For ZrPt3Se8 (C2/m), the question is which strain along [001] under uniaxial stress gives a mean nearest-neighbour distance of 2.546 Å within 0.001 Å. It is answered with PBE+D3(BJ) calculations, run in VASP 6.6.1. Only the settings -3, -1.5, 0, +1.5 and +3 % are available for runs.

The result of the first run, at −3 %, is 2.542 Å. It is known that stretching a crystal usually moves its atoms apart. As the value obtained so far is too low, the search moves to 0 %, and the result there is 2.550 Å.

Drawing a straight line through the two latest points puts the target at roughly −1.5 %. At −1.5 %, the nearest available setting, the result is 2.546 Å. The result lies within the tolerance, and the search stops here.